The question: at which biaxial strain in the (0001) plane does the volume per atom of NbN (NiAs type) reach 10.55 Å³, within 0.02 Å³? Calculations with PBEsol in VASP answer it. Only the settings 0, +0.8, +1.6 and +2.4 % are open to us.

We begin at 0 %. The result is 10.42 Å³. At this point the value is too low. A known fact helps here: stretching a crystal usually gives it more volume. It points the search toward +1.6 %. The value for +1.6 % is 10.67 Å³. By a linear estimate, the target lies at about +0.83 %. The nearest setting available is +0.8 %, which yields 10.54 Å³. That result is close enough to the target of 10.55 Å³. The search stops here.